For CdSe (zinc blende), the aim was to find the pressure at which the band gap came to 0.52 eV, to within 0.01 eV. This was done by calculations with PBEsol, using Quantum ESPRESSO 7.5. Only the settings 0, 1, 2, 3 and 4 GPa were open to calculation.

The first run, at 2 GPa, gave 0.55 eV.
The value was too high. Since one run alone did not indicate the direction, a second one followed at 3 GPa, giving 0.58 eV.
A linear estimate from the last two runs placed the target near 1.0 GPa. The run was made at the nearest available setting, 1 GPa, and gave 0.52 eV.
With this value inside the tolerance, the search was complete after three runs.